Finding the share of Si replaced by Ge that gives ZrTi3Si8 (Amm2) a target lattice parameter c

We search for the share of Si replaced by Ge that brings the lattice parameter c of ZrTi3Si8 (Amm2) to 13.9295 Å within 0.0060 Å, using PET-MAD-S 1.6 in UPET 0.3.1. Runs are available at 0, 4.17, 6.25 and 12.5 % and at no other setting.

We start at 6.25 % and obtain 13.9905 Å. This is too high, and one run does not show which way to go, so we try 12.5 % next. It gives 14.0459 Å. The last step goes the wrong way, so we try 0 %, on the other side. It gives 13.9329 Å. The result lies within the tolerance, which ends the search after three runs.